### Selection from crystals that contain titanium by maximum zone-centre phonon frequency without LO shift

Among 12 crystals that contain titanium, the aim is a maximum zone-centre phonon frequency without LO shift of 749.2 cm⁻¹ (tolerance 20.0 cm⁻¹). Candidates are calculated one by one using PET-OMat-S in UPET. The mean atomic mass of each candidate is already known and listed below.

| candidate | structure | mean atomic mass (u) |
|---|---|---|
| TiV2WN4 | Pmm2 | 48.70 |
| La2TiBiO6 | P4/mmm | 63.07 |
| Ti3CoSi8 | Pm-3m | 35.60 |
| TiTaAl4 | Amm2 | 56.12 |
| Hf2Ti5N7 | C2/m | 49.60 |
| TiO2 | Pnma | 26.62 |
| HfTiSe4 | Cmmm | 90.37 |
| BaTi2PbS6 | P4/mmm | 63.26 |
| TiNbCr2O8 | Cmmm | 31.06 |
| TiTaVC3 | P3m1 | 52.63 |
| TiNiSb | half-Heusler | 76.11 |
| SrTiZnNi2 | Amm2 | 63.65 |

The choice of the next candidate follows a trend seen in earlier results for crystals that contain titanium: a higher mean atomic mass mostly accompanies a lower maximum zone-centre phonon frequency without LO shift.

The first candidate is TiO2, with a maximum zone-centre phonon frequency without LO shift of 979.1 cm⁻¹.

This is too high, so a crystal with a higher mean atomic mass follows: TiV2WN4, with 48.70 u. It gives 700.1 cm⁻¹.

To raise the result, the search moves to a lower mean atomic mass with Ti3CoSi8 (35.60 u), which gives 405.8 cm⁻¹.

Contrary to the expected trend, Ti3CoSi8 moves the result away from the target. The mean atomic mass is clearly not the whole story. To raise the result, the search moves to a lower mean atomic mass with TiNbCr2O8 (31.06 u), which gives 754.7 cm⁻¹.

After four runs, this crystal is identified as the one sought.